To find the biaxial strain in the (001) plane that brings the volume per atom of Si5SnC6 (Cm) to 10.96 Å³ (tolerance 0.03 Å³), we ran a series of PBE calculations in VASP. Within this study, runs can be made at -3, -2, -1 and 0 % and at no other setting.

At 0 %, the initial calculation yields 11.34 Å³.

At this stage the result was too high. It is known that stretching a crystal usually gives it more volume, so -1 % was chosen next, giving 11.14 Å³.

A straight line through the last two runs reaches the target at about -1.9 %. The nearest available setting, -2 %, gives 10.95 Å³.

The result agrees with the target of 10.96 Å³ within the tolerance, so the search stopped here.